## Crystals of space group P-4m2 that contain oxygen: screening by density

Which of 14 crystals of space group P-4m2 that contain oxygen has a density of 8.7 g/cm³, within 0.2 g/cm³? Candidates are calculated one at a time with PBEsol in VASP. Already available for every candidate is the mean atomic mass, listed here.

| candidate | mean atomic mass (u) |
|---|---|
| Zr2HfNbO8 | 48 |
| ZnCuO2 | 40 |
| LaNbO4 | 49 |
| LaTaO4 | 64 |
| SiSn3O8 | 43 |
| ZrSi3O8 | 25 |
| Cd2SeO | 80 |
| TaAsO4 | 53 |
| HfNbO4 | 56 |
| Li4Hf2SiGeO10 | 36 |
| Mn2SeO | 51 |
| Li4Ti2SiPbO10 | 29 |
| Zn2SO | 45 |
| Lu2TaNbSi4O16 | 41 |

Earlier results for crystals of space group P-4m2 that contain oxygen show that those with a higher mean atomic mass mostly have a higher density. This guides the choice among the candidates.

For Lu2TaNbSi4O16, the first candidate, the calculated density is 6.4 g/cm³. Below target, so the next pick is TaAsO4, whose mean atomic mass, 53 u, is higher. Result: 8.2 g/cm³. The linear estimate from the last two results is a mean atomic mass of about 56 u. Of the crystals left, HfNbO4, at 56 u, is nearest, and it gives 8.8 g/cm³. This is the crystal we were looking for, so the search stops here.